### Searching crystals of space group Imm2 for a target bulk modulus

Which of 11 crystals of space group Imm2 has a bulk modulus of 101.8 GPa, within 6.0 GPa? We calculate the bulk modulus with PET-OMat-S in UPET, one candidate at a time. From earlier calculations, the candidates have the following volumes per atom:

\begin{tabular}{lr}
\hline
candidate & volume per atom (Å³) \\
\hline
Ga2InSbP2 & 25.4 \\
GaInBN3 & 10.7 \\
GeSn3C2 & 20.1 \\
TiTaAl8Co2 & 14.6 \\
HgPb2Te3 & 34.8 \\
Ge2Sn3Pb & 33.3 \\
GeSn5C4 & 18.5 \\
Ga7As2P3N2 & 18.7 \\
In2BSbAs2 & 25.3 \\
Si4GeC & 17.3 \\
V4Mn4N & 11.3 \\
\hline
\end{tabular}

Earlier results on crystals of space group Imm2 guide the selection. Where the volume per atom is larger, the bulk modulus is mostly lower. The first calculation treats GeSn5C4 and yields 92.6 GPa. That is too low, so the next candidate has a smaller volume per atom: Si4GeC, at 17.3 Å³. It gives 101.2 GPa. That is within the tolerance, so this crystal is the one sought. The search stops here.